This section traces a search for the share of Zn replaced by Mg at which the band gap of ZnO (rock salt) equals 1.1 eV, within 0.1 eV, based on PBEsol calculations performed in the unnamed plane-wave code. No settings other than 0, 25, 50, 75 and 100 % were considered in the runs.

At 50 %, the initial run returns 1.6 eV. This is too high, and a single run does not show which way to go, so a second run is made at 0 %. It gives 0.9 eV. From a linear estimate based on the last two runs, the target should lie near 14 %. A run at the nearest available setting, 25 %, gives 1.1 eV. The target is reached at 25 %, where the value is 1.1 eV.